Which of 14 crystals that contain magnesium has a band gap of 3.24 eV, within 0.10 eV? This is found by calculations with PBEsol in VASP, one candidate at a time.

Earlier calculations give the following values of formation energy for the candidates.

| candidate | formation energy (eV/atom) |
|---|---|
| MgPbBi2 (P4/mmm) | -0.052 |
| Mg4AsI5 (P-62m) | -0.953 |
| Mg2GeO4 (spinel) | -2.452 |
| Mg3CdH6F2 (Amm2) | -0.868 |
| Mg2ZnCd2O5 (Cm) | -1.769 |
| Cs2Mg2SbP (P4mm) | -0.603 |
| MgAgSb (half-Heusler) | -0.256 |
| Mg3Zn3Ga4N8 (C2) | -0.372 |
| Ca3MgO4 (P4/mmm) | -2.927 |
| Mg6BiAs3 (R-3m) | -0.351 |
| NaMg2 (Cmcm) | 0.094 |
| MgCdTe2 (Cm) | -0.596 |
| Mg2HgC3N6 (C2/m) | -0.304 |
| MgCo6P4 (P-6m2) | -0.745 |

For crystals that contain magnesium, earlier results indicate that a higher formation energy mostly goes with a smaller band gap. The candidates are chosen with this in mind. A first calculation is made for MgCdTe2. It gives 1.41 eV. This is too low. So a crystal with a lower formation energy is taken next: Mg2ZnCd2O5, with -1.769 eV/atom. It gives 0.82 eV. Against the rule of thumb, Mg2ZnCd2O5 led away from the target. Clearly, the formation energy does not decide everything. Further candidates are tried. Since the value is too low, Ca3MgO4 is chosen for its lower formation energy of -2.927 eV/atom. Its result is 3.72 eV. A straight line through the last two results puts the target at a formation energy of about -2.735 eV/atom. Of the crystals left, Mg2GeO4 comes nearest, with -2.452 eV/atom. It gives 3.23 eV. The target of 3.24 eV is met by this crystal. The search stops here.